Among 13 crystals that contain silver, the task is to find one with a maximum zone-centre phonon frequency without LO shift of 154.10 cm⁻¹, within 6.00 cm⁻¹. Candidates were run with PET-OMat-S in UPET, one by one. Below, each candidate is listed with its volume per atom as found in earlier calculations.

```
candidate    structure  volume per atom (Å³)
Ag3Se2         P-42_1m                23.724
Co2AgPd           P2/m                13.898
TiCu2Ag        Heusler                14.342
Fe2Co3Ag3         P4mm                13.909
Ba2AgAuP2        P-6m2                26.497
AlCuAg            P3m1                15.127
CoAgAu2           C2/m                16.434
CuAg3Pd2Sn2       Amm2                17.477
AgPdPt4Sn2         R3m                17.164
Y2CoAgBi2          R3m                24.793
Cu3Ag2BrCl4        R3m                22.845
YCoAgB2          I-4m2                12.787
AgW2         CdI2 type                16.447
```

For crystals that contain silver, previous calculations suggest a simple rule: where the volume per atom is larger, the maximum zone-centre phonon frequency without LO shift is mostly lower. The next candidate is picked accordingly.

The first candidate is Fe2Co3Ag3, whose maximum zone-centre phonon frequency without LO shift comes out at 233.54 cm⁻¹. Above the target, so the search turns to a larger volume per atom. For AgPdPt4Sn2, with a volume per atom of 17.164 Å³, the result is 156.03 cm⁻¹. This crystal meets the target of 154.10 cm⁻¹ and is the one we wanted. The search took two runs.